This study searches for the biaxial strain in the (010) plane that brings the minimum direct gap of WMoO6 (Pmn2_1) to 2.25 eV, to within 0.03 eV, using rev-vdW-DF2 calculations in VASP 6.6.1. Only the settings -1, 0, +1 and +2 % were available for the runs.

A first calculation at 0 % returns 2.17 eV. This is too low, and a single run does not show which direction to go, so a second run is made at +1 %. It gives 2.30 eV. Both neighbouring settings, 0 % and +1 %, miss the tolerance, although the target of 2.25 eV lies between their results. The search therefore reports +1 % as the closest, with 2.30 eV. Interpolating linearly between the two results gives an estimate of about +0.6 %.